Biaxial strain in the (010) plane required for a target in-plane stress in Ag5PS4Cl2 (Amm2)

For Ag5PS4Cl2 (Amm2), runs with PBE in ABINIT were used to locate the biaxial strain in the (010) plane that gives an in-plane stress of 0.76 GPa ± 0.09 GPa. The search is restricted to the computed settings, namely -1.6, -0.8, +0.8 and +1.6 %.

At -0.8 %, the initial calculation yields -0.46 GPa.

As more stretching needs more tensile stress, and the value obtained so far was too low, the search continued with +0.8 %. The result was 0.40 GPa.

On a straight line through the last two results, the target lies at approximately +1.47 %. At +1.6 %, the closest available setting, the value is 0.78 GPa.

This is within the tolerance, and the search ends here.